For ZrO2 (P4_2/nmc), we look for the biaxial strain in the (001) plane that brings the strain normal to the plane to −0.4 %, within 0.1 %. The runs are done with PBE in VASP 6.6.1. Runs can only be done at -2, -1, +1 and +2 %. Nothing in between is available.

A first run at +2 % gives a value of −0.7 %. We know that a crystal that is stretched in a plane usually gets thinner across it. With the value so far too low, the next setting to try is −1 %. It gives 0.5 %. From a linear estimate through the last two points, the target lies near +1.3 %. The closest available setting, +1 %, yields −0.4 %. The target of −0.4 % is met within the tolerance, and the search finishes after three runs.